Question: at which biaxial strain in the (0001) plane does the isotopically pure lattice thermal conductivity at 300 K of AlN (wurtzite) come to 233.8 W/(m K), within 5.0 W/(m K)? I answer it with PBEsol calculations in GPAW 26.7.0. My choice is limited to -1.2, 0, +1.2 and +2.4 %.

Starting point −1.2 %. Result: 336.7 W/(m K). Since the first run sat at an extreme setting and gave too high a value, only one direction is left to search. The next run used 0 %. It gave 305.5 W/(m K). From a straight line through the last two runs: about +2.8 %. Next run at +2.4 %, the closest I can use. Result: 236.4 W/(m K). This result is within the tolerance, so no further runs are needed.